# Which of the aluminium-doped crystals that contain silicon has the wanted change in volume per atom

This search goes through 12 aluminium-doped crystals that contain silicon for a change in volume per atom of 1.3 %, within 0.1 %. CHGNet 0.3.0 calculations in the chgnet package treat one candidate at a time.

Each candidate's distance to the site's neighbours is already known from earlier calculations, as listed below.

| candidate | crystal structure | defect | mean distance to neighbours (Å) |
|---|---|---|---|
| CoNiSi | half-Heusler | Al-doped, cell of 24 atoms | 2.45 |
| Si5Ge | Imm2 | Al-doped, cell of 30 atoms | 2.48 |
| Si3N4 | I-43d | Al-doped, cell of 28 atoms | 1.87 |
| Fe5SiB2 | I4/mcm | Al-doped, cell of 32 atoms | 2.38 |
| Si3Ge | P2/m | Al-doped, cell of 32 atoms | 2.50 |
| Mg2SiO4 | spinel | Al-doped, cell of 56 atoms | 1.82 |
| WSiO4 | I-4m2 | Al-doped, cell of 24 atoms | 1.75 |
| LuScSi2O7 | C2 | Al-doped, cell of 44 atoms | 1.76 |
| Si5Sn | C2/m | Al-doped, cell of 36 atoms | 2.50 |
| CaSi2 | R-3m | Al-doped, cell of 24 atoms | 2.49 |
| Si13Ge | R3m | Al-doped, cell of 42 atoms | 2.49 |
| Si4Ge5Sn | Cm | Al-doped, cell of 30 atoms | 2.51 |

Earlier results for aluminium-doped crystals that contain silicon suggest that a larger distance to the site's neighbours usually comes with a smaller change in volume per atom. The search uses this.

The search starts with Al-doped Si3N4, which gives 1.5 %.

Above the target. Al-doped Fe5SiB2 has a larger distance to the site's neighbours, 2.38 Å, and gives 2.2 %.

Al-doped Fe5SiB2 goes against the rule of thumb: its result lies further from the target. The distance to the site's neighbours alone does not decide. The search goes on. Since the value is too high, Al-doped Si4Ge5Sn is tried next for its larger distance to the site's neighbours of 2.51 Å. It gives 0.4 %.

By a straight line through the two latest results, the target lies near a distance to the site's neighbours of 2.44 Å. Al-doped CoNiSi, at 2.45 Å, is nearest and gives 1.3 %.

This crystal meets the target of 1.3 %, and the search ends after four runs.